**The pressure at which CsCdCl3 (cubic perovskite) reaches the wanted lattice parameter a**

For CsCdCl3 (cubic perovskite), we want a lattice parameter a of 5.1934 Å (within 0.0030 Å) and ask which pressure gives it. Calculations with r2SCAN in VASP were used to find out. The runs were limited to 0, 0.5, 1 and 1.5 GPa, so no other settings were available to us.

The first run, at 0 GPa, gives 5.2595 Å.

Our current value is too high. From physics we expect that pressure usually shortens the lattice parameters. Following that, we chose 0.5 GPa, and it gave 5.2362 Å.

Following a straight line through the two latest points, the target should be at roughly 1.42 GPa. At 1.5 GPa, the closest setting available, we get 5.1936 Å.

This is close enough to 5.1934 Å, and we are done after three runs.